## Screening of crystals of two elements for a target maximum zone-centre phonon frequency without LO shift

The aim of this search is to identify, among 8 crystals of two elements, one whose maximum zone-centre phonon frequency without LO shift equals 159.54 cm⁻¹ to within 10.00 cm⁻¹. Each candidate was calculated individually with the unnamed code at the PBEsol level.

The following table lists, for each candidate, the volume per atom established in earlier calculations.

```
candidate           volume per atom (Å³)
HgTe (wurtzite)                     34.5
Ta2In3 (P4/m)                       19.5
Al3Fe2 (I4/mmm)                     12.1
Ni3Pt (Cu3Au type)                  11.7
V7Ru (Im-3m)                        12.9
BaBr2 (Pnma)                        32.7
Cu2Si (P-62m)                       11.9
HfN (rock salt)                     11.4
```

Among crystals of two elements, a larger volume per atom has in earlier results mostly gone with a lower maximum zone-centre phonon frequency without LO shift. The selection of candidates was guided accordingly. The first candidate is Cu2Si, for which the maximum zone-centre phonon frequency without LO shift comes out at 337.31 cm⁻¹. As the result exceeds the target, we turned to Ta2In3, whose volume per atom is larger (19.5 Å³). The calculated value is 179.30 cm⁻¹. Since the result is too high, a candidate with a larger volume per atom was selected, namely BaBr2 (32.7 Å³), which gives 132.96 cm⁻¹. Although the rule guiding the search, combined with the results of three runs, indicates that the desired crystal should have a volume per atom of between 19.5 Å³ and 32.7 Å³, none of the candidates still to be tried lies in that range, and the search therefore ends here. The value closest to the target of 159.54 cm⁻¹ was 179.30 cm⁻¹, for Ta2In3.